Target: a Debye temperature of 432.3 K, within 10.0 K, among 13 crystals of space group P3m1. Each candidate is calculated in turn with PBE in Quantum ESPRESSO 7.5.

Known volume per atom of the candidates, from previous calculations:

| candidate | volume per atom (Å³) |
|---|---|
| Al3As2P | 22.62 |
| AlGaInSb3 | 32.06 |
| CaCdH2Cl2O2 | 16.27 |
| MgZnCdS3 | 23.06 |
| Mg3Se2S | 25.60 |
| MgZnO2 | 12.25 |
| B3SbAsP | 14.64 |
| AlIn3N4 | 14.61 |
| AlGaInP3 | 22.60 |
| AlGaInAs3 | 25.56 |
| ScGaN2 | 13.18 |
| GaInN2 | 13.84 |
| Zn4TeSe2S | 24.09 |

Among crystals of space group P3m1, a larger volume per atom has mostly gone with a lower Debye temperature in earlier results. The choice is guided by this.

First candidate: AlGaInAs3. Result: 295.6 K.

The value lies below the target. A smaller volume per atom is therefore sought, and AlGaInP3, at 22.60 Å³, gives 388.8 K.

Since the last value falls short of the target, a candidate with a smaller volume per atom is chosen. CaCdH2Cl2O2 (16.27 Å³) gives 254.9 K.

Contrary to the rule of thumb, the value for CaCdH2Cl2O2 lies further from the target. Evidently more than the volume per atom matters. The search proceeds. To bring the result up, MgZnO2 is calculated next, with a smaller volume per atom of 12.25 Å³. It gives 473.3 K.

A straight line through the last two results puts the target at a volume per atom of about 13.00 Å³. Of those left, ScGaN2 comes nearest (13.18 Å³) and gives 511.1 K.

For ScGaN2, the result went the wrong way, contrary to expectation from the volume per atom. Other factors evidently play a part. The search is continued. To bring the result down, AlIn3N4 is calculated next, with a larger volume per atom of 14.61 Å³. It gives 430.6 K.

This crystal matches the target, so the search is stopped. Total: six runs.